To find the biaxial strain in the (001) plane at which NbVO5 (Cm) has an effective electron mass of 1.339 mₑ within 0.030 mₑ, runs at several settings are calculated with PBEsol in VASP 6.6.1. Calculations are available only at -1.5, 0, +1.5 and +3 %.

The first run, at +1.5 %, gives 1.061 mₑ. That is too low. To find out which way the value moves, a second run is made at -1.5 %, and it gives 1.360 mₑ. That is close enough to the target of 1.339 mₑ, and the search stops here. By interpolation between the runs, the setting for exactly 1.339 mₑ is about -1.29 %.